# Finding the pressure that gives Mg5PbSe3S3 (Cm) a chosen lattice parameter b

Goal of this search: a lattice parameter b of 4.1158 Å for Mg5PbSe3S3 (Cm), with a tolerance of 0.0030 Å. The setting varied is pressure. Calculations use LDA in SIESTA. We may pick from 0, 2, 4 and 8 GPa. No other setting can be run.

At 0 GPa, the first run gives 4.1776 Å. We know that pressure usually shortens the lattice parameters. The current value is too high. This points to 4 GPa as the next setting. The result is 4.1178 Å. Close enough. The target of 4.1158 Å is reached, and the search ends after two runs.